### The elastic constant C12 across crystals that contain nitrogen and the search for a target value

We ask which of 12 crystals that contain nitrogen has an elastic constant C12 of 217.0 GPa, within 10.0 GPa, and calculate the elastic constant C12 one candidate at a time with SevenNet-0 in SevenNet.

Each candidate already has a calculated volume per atom, shown in the table.

| candidate | structure | volume per atom (Å³) |
|---|---|---|
| Li3IrN | Pm-3m | 11.55 |
| ScInN2 | P4/nmm | 12.22 |
| Nb2VCN2 | P-3m1 | 10.51 |
| MgCdNF | P3m1 | 15.83 |
| ZrTi2NbN4 | P4/mmm | 10.77 |
| VW7N8 | P3m1 | 10.17 |
| ZrTiCrN3 | I4mm | 10.44 |
| YAlN2 | P4/mmm | 12.24 |
| ZnIn6SiN8 | P3m1 | 14.69 |
| Zr3HfN4 | Pm-3m | 12.15 |
| Sc2ZnN2F2 | F-43m | 13.83 |
| Ta3Nb2N5 | P-6m2 | 11.01 |

Among crystals that contain nitrogen, a larger volume per atom mostly goes with a lower elastic constant C12, according to earlier results. The search uses this to pick the next candidate.

We begin with ZrTi2NbN4, which gives 309.7 GPa. The result exceeds the target. We therefore pick YAlN2, whose volume per atom is larger at 12.24 Å³, and obtain 114.1 GPa. A linear estimate from the last two results suggests a volume per atom of about 11.47 Å³. Among those left, Li3IrN is closest with 11.55 Å³. Its result is 5.8 GPa. The result for Li3IrN moves away from the target, against the rule of thumb, so the volume per atom is not all that counts. The search goes on. Since the value lies below the target, we choose a smaller volume per atom and calculate Ta3Nb2N5 (11.01 Å³), which gives 218.8 GPa. With this result the search finds its crystal and stops after four runs.